It is to be found which of 15 crystals that contain iron reaches a maximum zone-centre phonon frequency without LO shift of 242.64 cm⁻¹ to within 5.00 cm⁻¹. For this, EAM calculations in LAMMPS 22 Jul 2025 are run on one candidate at a time.

The following table lists the mean nearest-neighbour distance of the candidates, taken from earlier calculations.

```
candidate     structure  mean nearest-neighbour distance (Å)
Fe2Co2Pd            R3m                                2.532
Fe2NiPd          P4/mmm                                2.597
Fe6Pd5Pt         P4/mmm                                2.639
Fe3CoPt3             Cm                                2.509
FeNiPt2            P2/m                                2.597
FePd4Pt3         I4/mmm                                2.712
Fe2Pd3Pt3          P4mm                                2.679
FeCo6Pt          P4/mmm                                2.507
Fe4Ni            I4/mmm                                2.445
FeNi2              P2/m                                2.436
Fe5Co4Ni3Pt2       P4mm                                2.444
Fe5Co6Pt           Pmmm                                2.440
Fe2CoNi4Pd         C2/m                                2.549
Fe3Ni5Pt4          Amm2                                2.507
FeCo2Pd            Pmm2                                2.548
```

For crystals that contain iron, it is known from earlier results that a larger mean nearest-neighbour distance mostly goes with a lower maximum zone-centre phonon frequency without LO shift. Candidates are chosen with this in mind. A first calculation was made for Fe2Co2Pd, giving 281.21 cm⁻¹. Since the result was too high, Fe2NiPd was chosen next for its larger mean nearest-neighbour distance of 2.597 Å. A value of 256.90 cm⁻¹ was obtained. According to a straight line through the last two results, a mean nearest-neighbour distance of about 2.635 Å is needed. The nearest remaining candidate, Fe6Pd5Pt (2.639 Å), gave 242.31 cm⁻¹. The result matches the target, 242.64 cm⁻¹, and this crystal is accepted. The search is completed after three runs.